Problem: which of 11 crystals that contain aluminium has an effective hole mass of 1.067 mₑ, within 0.040 mₑ? We calculate the effective hole mass one candidate at a time, with PBEsol in VASP.

We already know the band gap for every candidate from earlier calculations. They are collected in the following table.

| candidate | band gap (eV) |
|---|---|
| Al4AsP3 (P-4m2) | 1.3 |
| AlCdSbSe (R3m) | 0.4 |
| AlAgCl4 (P-42c) | 3.4 |
| AlGa4P5 (I-4m2) | 1.4 |
| Al2GaAsP2 (I-4m2) | 1.4 |
| AlGa4As4P (I-4m2) | 0.9 |
| LaYScAlO6 (I-4) | 3.5 |
| Sc4Al3GaIn2N10 (Cm) | 0.9 |
| YSc3AlInN6 (Cm) | 0.8 |
| HfAl2O5 (Cmcm) | 5.0 |
| ScAl2GaN4 (R3m) | 1.3 |

We can use a trend found in earlier results for crystals that contain aluminium. In these crystals, the effective hole mass is mostly larger where the band gap is larger. That guides our choice. A first calculation for AlGa4As4P yields an effective hole mass of 0.133 mₑ. The result falls short of the target. The next candidate should have a larger band gap. We take LaYScAlO6, whose band gap is 3.5 eV, and obtain 1.103 mₑ. This lies within the tolerance. The search therefore stops at this crystal.